We sought the share of Ni replaced by Ag at which the lattice parameter b of NiPd (C2/m) reaches 2.6872 Å, within 0.0005 Å. The lattice parameter b was calculated with EAM in LAMMPS. Only 0, 5.56, 8.33 and 12.5 % are available as settings for the runs.

The first run, at 8.33 %, gives 2.6883 Å. Since the result is too high, we tried 12.5 % to see the trend. It gives 2.6992 Å. The step was in the wrong direction. A run at 0 %, on the other side, gives 2.6788 Å. A straight line through the last two runs reaches the target at about 5.1 %. The nearest available setting is 5.56 %, which gives 2.6870 Å. The result is close enough to 2.6872 Å, so no further runs were needed.